The volume per atom of Si2Sn3Pb3 (Pmm2) and the pressure that delivers it

At what pressure does the volume per atom of Si2Sn3Pb3 (Pmm2) reach 32.62 Å³, to within 0.07 Å³? Calculations with r2SCAN in VASP 6.6.1 answer the question. The calculations can only be run at a fixed set of settings, however: 0, 0.5, 1 and 2 GPa.

At 2 GPa, the starting point, the result is 32.02 Å³. So far the value is too low. Since pressure lowers the volume per atom, the next setting to try is 0.5 GPa, which gives 33.01 Å³. If the last two results are joined by a straight line, the target lies at about 1.09 GPa. The nearest setting available, 1 GPa, gives 32.66 Å³. The result is within the tolerance, so the search finishes after three runs.